# Matching a set value of band gap in a screen of crystals that contain aluminium

It was to be determined which of 11 crystals that contain aluminium has a band gap of 0.67 eV within 0.08 eV. Candidates were calculated one after the other using VASP at the HSE06+D3(BJ) level. All structures had been relaxed previously, using PBEsol. The mean atomic mass, already known for each candidate, is listed in the following table.

| candidate | mean atomic mass (u) |
|---|---|
| Al3Tl3SbAs2P3 (P31m) | 88 |
| AlIn4As3N2 (C2) | 74 |
| Al5SbAs2P2 (I-4m2) | 47 |
| AlInAs2 (P-4m2) | 73 |
| Al3GaP4 (P-43m) | 34 |
| AlIn2N3 (P-3m1) | 50 |
| Al3Sb3As4P2 (Cm) | 67 |
| AlN (P6_3/mmc) | 20 |
| Al3GaSbAs3 (Ima2) | 62 |
| AlIn2SbN2 (P3m1) | 68 |
| AlInCu2Te4 (I-4) | 97 |

In earlier results for crystals that contain aluminium, candidates with a higher mean atomic mass mostly showed a smaller band gap. The search is directed accordingly.

The first candidate was AlInAs2, for which a band gap of 1.51 eV was obtained. A result above the target was obtained, so Al3Tl3SbAs2P3 was selected, having a higher mean atomic mass of 88 u. The calculation gave 0.64 eV. The target of 0.67 eV is thus met within the tolerance, and the search is concluded after two runs.